## Matching of a target maximum zone-centre phonon frequency without LO shift within a set of crystals of space group Imm2

A maximum zone-centre phonon frequency without LO shift of 207.5 cm⁻¹, within 20.0 cm⁻¹, is sought among 14 crystals of space group Imm2. For this purpose, the candidates are calculated individually with UPET 0.3.1 at the PET-OMat-S level. The table below summarizes the mean atomic mass of each candidate, which does not need to be calculated.

| candidate | mean atomic mass (u) |
|---|---|
| TaSi2Ge2C | 65.7 |
| ScAlInN3 | 38.1 |
| TaNb2CN2 | 67.8 |
| GeSn2Pb7 | 176.0 |
| GeSn3C2 | 75.5 |
| Sc2GeTe2Se2 | 82.2 |
| Mg2Cd3SeS4 | 59.3 |
| TaCo2Ru2W | 114.1 |
| Au2GeSe3 | 117.2 |
| Mg5TeSe3S | 51.8 |
| CoPdPt | 120.1 |
| ZrHfNbN3 | 67.4 |
| In7As2P3N2 | 76.8 |
| CaZrGa2Si2 | 54.5 |

For crystals of space group Imm2, a higher mean atomic mass has been found in earlier results to go mostly with a lower maximum zone-centre phonon frequency without LO shift, and the selection was guided accordingly.

For Sc2GeTe2Se2, the first candidate, the maximum zone-centre phonon frequency without LO shift is calculated to be 237.5 cm⁻¹.

This result is too high, so a crystal with a higher mean atomic mass is taken next: TaCo2Ru2W, with a mean atomic mass of 114.1 u. It gives 351.0 cm⁻¹.

Against the expected tendency, TaCo2Ru2W gives a value further from the target, so the mean atomic mass cannot be the sole criterion. Further calculations are performed. As the value exceeds the target, a candidate with a higher mean atomic mass is chosen, namely CoPdPt (120.1 u), which yields 196.4 cm⁻¹.

As this value lies within the tolerance of the target, the search among the crystals was concluded with this candidate.